The search for a specified bulk modulus among crystals that contain strontium

Using PBE in GPAW, we calculate the bulk modulus of one candidate after another from 12 crystals that contain strontium until one comes within 5 GPa of 47 GPa. For each candidate, the volume per atom is already known from previous calculations. These values are collected below.

```
candidate            volume per atom (Å³)
SrPbF4 (R-3m)                        17.4
SrSi2 (I4_1/amd)                     23.1
BaSrBi (Imm2)                        43.3
Sr2TlAsI2 (P-6m2)                    39.0
BaSrHf2O6 (Fm-3m)                    14.7
SrIn2As2 (P6_3/mmc)                  29.3
BaSrPb6 (Fm-3m)                      33.0
BaSrTiPbO6 (Pmm2)                    14.6
SrCaSn2O6 (Fm-3m)                    13.6
BaSrHf2O6 (P4/mmm)                   14.7
BaSr3S4 (Pm-3m)                      29.4
BaSrCl4 (P4/mmm)                     31.3
```

Since earlier results for crystals that contain strontium show the bulk modulus mostly to be lower when the volume per atom is larger, the candidates are chosen with this in mind.

The search begins with SrCaSn2O6, for which the calculation gives 148 GPa. The result is above the target. We therefore move to a larger volume per atom and take BaSrPb6 (33.0 Å³), which gives 35 GPa. The last two results, taken on a straight line, point to a volume per atom of about 30.9 Å³. We therefore take BaSrCl4, whose volume per atom of 31.3 Å³ is nearest, and obtain 32 GPa. This goes against the rule of thumb: BaSrCl4 lies further from the target than before. Volume per atom is therefore not all that matters, and we carry on. Since the value falls short of the target, the next candidate should have a smaller volume per atom. This is SrIn2As2, at 29.3 Å³, which yields 44 GPa. So SrIn2As2 is the crystal sought, with a value of 44 GPa against 47 GPa, found after four runs in all.